Calculations with PBE in the unnamed code are used to find the strain along [100] under uniaxial stress at which the density of Ag2Pt3Ru5 (Cmmm) matches 14.438 g/cm³, with a tolerance of 0.010 g/cm³. Runs were possible at -3, -1.5, 0, +1.5 and +3 % only, and the discussion below is confined to these settings.

The search begins at 0 %, where the result is 14.413 g/cm³. At -3 %, the calculation gives 14.523 g/cm³. This setting was selected because the preceding value was too low and because stretching a crystal usually lowers its density. As the target is enclosed by the results at -3 % and 0 %, the search continues at -1.5 %, which lies within this interval, and gives 14.472 g/cm³. It follows that none of the available settings satisfies the criterion. The target of 14.438 g/cm³ lies between the values obtained at -1.5 % and 0 %, two neighbouring settings, but each deviates by more than the tolerance. The smaller deviation belongs to 0 %, at 14.413 g/cm³. By linear interpolation, the target would be reached at approximately -0.6 %.